A search over share of Sn replaced by Zr for a target band gap in SnO2 (C2/m)

Aim of this experiment: find the share of Sn replaced by Zr that brings the band gap of SnO2 (C2/m) to 1.7 eV (tolerance 0.2 eV). Method: r2SCAN, as implemented in the unnamed plane-wave code. Keep in mind that calculations are possible at 0, 25, 50, 75 and 100 % and at no other settings.

We start at 75 % and obtain 4.4 eV.

This is too high, and one point alone does not tell us which way to move. The second run, at 25 %, gives 2.7 eV.

The last change helped but did not go far enough. Going on to 0 % gives 1.8 eV.

Since this value is within the tolerance, we stop here, after three runs.